WMoTe4 (P-3m1): tuning the minimum direct gap through the biaxial strain in the (0001) plane

Calculations with rev-vdW-DF2 in VASP 6.6.1 are used to find a biaxial strain in the (0001) plane for WMoTe4 (P-3m1). At that setting, the minimum direct gap should equal 0.76 eV within 0.01 eV. Runs are possible at -1, 0, +1 and +2 %, and at no other setting.

The first run, at 0 %, gives 0.91 eV.

This is too high. One run does not show which way to go. A second run is therefore made at +1 %. It gives 0.84 eV.

A straight line through the two latest results suggests about +2.1 %. Since +2 % is the nearest setting, we run there. It gives 0.76 eV.

This lies within the tolerance of the target, so the search ends.